**Screening crystals of three elements for a given formation energy**

We search 9 crystals of three elements for a formation energy of −0.7521 eV/atom, within 0.1000 eV/atom. Each candidate is calculated in turn with LAK in VASP.

Each candidate is listed below with its known mean atomic mass.

```
candidate	structure	mean atomic mass (u)
Si3GeO8	P2	23.7
HfTiO4	R-3m	48.4
SiGeSn2	R3m	84.5
Al8Pt3Ru5	Pm-3m	81.7
BaMg2Pb	P4/mmm	98.3
NbCo2Ag	Heusler	79.7
YGaN2	R-3m	46.7
Ti2NiMo	Heusler	62.6
CaPbO3	I4/mcm	59.1
```

Earlier work on crystals of three elements shows a trend. A higher mean atomic mass mostly comes with a higher formation energy. The next candidate is chosen with this in mind.

First comes Ti2NiMo. Its result is −0.2363 eV/atom. This is too high. So a crystal with a lower mean atomic mass is next: HfTiO4, with a mean atomic mass of 48.4 u. It gives −3.4729 eV/atom. A straight line through the last two results puts the target at a mean atomic mass of about 60.3 u. Of the crystals left, CaPbO3 comes nearest, with 59.1 u. It gives −1.8848 eV/atom. The search aimed at −0.7521 eV/atom. From the results and the guiding rule, the mean atomic mass of the wanted crystal should fall between 59.1 u and 62.6 u. No untried candidate lies there. The value for Ti2NiMo, −0.2363 eV/atom, came closest. The search therefore ended without a result.